Calculations with PBEsol in Quantum ESPRESSO serve to find the pressure that brings the lattice parameter c of Ga2InAsP2 (P3m1) to 9.66 Å, to within 0.01 Å. Calculations are available only at 0, 2, 4 and 6 GPa, so the answer must be chosen from these settings.

The first run, at 4 GPa, gives 9.72 Å. The value so far is too high. Since pressure usually shortens the lattice parameters, the next run uses 6 GPa, which gives 9.66 Å. At 6 GPa, the result of 9.66 Å is close enough to 9.66 Å. In total the search took two runs.